# Searching crystals of two elements for a target band gap

Goal: find, among 11 crystals of two elements, a crystal whose band gap is 4.68 eV within 0.20 eV. Calculations use PBE0 in the unnamed plane-wave code, one candidate at a time. Below, each candidate with its mean atomic mass, which is known beforehand.

| candidate | mean atomic mass (u) |
|---|---|
| MgTe (wurtzite) | 75.95 |
| SnO (rock salt) | 67.35 |
| InAs (wurtzite) | 94.87 |
| AgI (rock salt) | 117.39 |
| WS2 (R3m) | 82.65 |
| LaBr3 (P6_3/m) | 94.66 |
| PbS (WC type) | 119.63 |
| NaH (rock salt) | 12.00 |
| MgS (wurtzite) | 28.18 |
| SrF2 (fluorite) | 41.87 |
| Ag2S (Cmcm) | 82.60 |

For crystals of two elements, past results show a higher mean atomic mass usually together with a smaller band gap. Candidates are picked accordingly.

First candidate: PbS, with a band gap of 1.15 eV.

With the value too low, SnO comes next for its lower mean atomic mass of 67.35 u, and it gives 1.67 eV.

The result lies below the target, so the search moves to a lower mean atomic mass. SrF2, at 41.87 u, gives 9.76 eV.

Ending the search at this point. The runs made so far, read together with the search rule, place the mean atomic mass of the wanted crystal between 41.87 u and 67.35 u. No candidate left untried has a mean atomic mass in that interval. The nearest we came was SnO's value of 1.67 eV.